# Search among crystals of space group I4mm that contain copper for a specified c-axis Drude plasma energy

The aim is to find which of 8 crystals of space group I4mm that contain copper has a c-axis Drude plasma energy of 6.98 eV, to within 0.20 eV. The c-axis Drude plasma energy is calculated for one candidate at a time with PBEsol in the unnamed plane-wave code. Earlier calculations give the following values of volume per atom for the candidates.

| candidate | volume per atom (Å³) |
|---|---|
| BaGa3Cu | 20.616 |
| BaCuSn3 | 25.983 |
| BaCuGe3 | 20.477 |
| InNiCu | 13.840 |
| BaAl3Cu | 21.288 |
| NiCuSn | 14.196 |
| AlNiCu | 11.698 |
| TiAlCu | 14.075 |

The choice is guided by earlier results for crystals of space group I4mm that contain copper, in which a larger volume per atom usually accompanies a lower c-axis Drude plasma energy.

The search starts with BaGa3Cu, which gives 4.49 eV. The result lies below the target. The next choice, NiCuSn, has a smaller volume per atom of 14.196 Å³ and gives 6.39 eV. A straight line through the two most recent results gives an estimated volume per atom of 12.202 Å³ for the target. AlNiCu, whose volume per atom of 11.698 Å³ is the nearest available, gives 6.86 eV. That matches the target of 6.98 eV to within tolerance, so this crystal is the one sought, found after three runs.